Calculations with LDA in VASP, one candidate at a time, are to find which of 9 crystals that contain cadmium has a formation energy of -0.3140 eV/atom within 0.0600 eV/atom. The table below lists the volume per atom of every candidate, taken from earlier calculations.

```
candidate           volume per atom (Å³)
Cd6Hg2Te6SeS (R3m)                 31.27
V4ZnCdO8 (F-43m)                   10.18
Ti4CdSnC2 (P-6m2)                  14.19
Cd3BiSbAs2 (P-6m2)                 32.26
Cd5HgTe6 (P3m1)                    33.20
Li6ZnCd (R-3m)                     15.88
ZnCd3TeSe2S (Cm)                   26.31
Cd2PbO4 (spinel)                   14.20
CaY4CdSe8 (F-43m)                  28.11
```

Since earlier results for crystals that contain cadmium mostly pair a larger volume per atom with a higher formation energy, the search is steered accordingly. Starting with Cd3BiSbAs2, the result is 0.2672 eV/atom. Since the result is too high, ZnCd3TeSe2S is taken next, with its smaller volume per atom of 26.31 Å³. It gives -0.5280 eV/atom. Drawn through the last two results, a straight line meets the target at a volume per atom of about 27.91 Å³. Nearest among those left is CaY4CdSe8, at 28.11 Å³. It yields -1.6930 eV/atom. Against expectation from the volume per atom, the result for CaY4CdSe8 lies further from the target. Further candidates follow. Since the result is too low, Cd6Hg2Te6SeS is taken next, with its larger volume per atom of 31.27 Å³. It gives -0.3310 eV/atom. This crystal is therefore the one sought, found after four runs.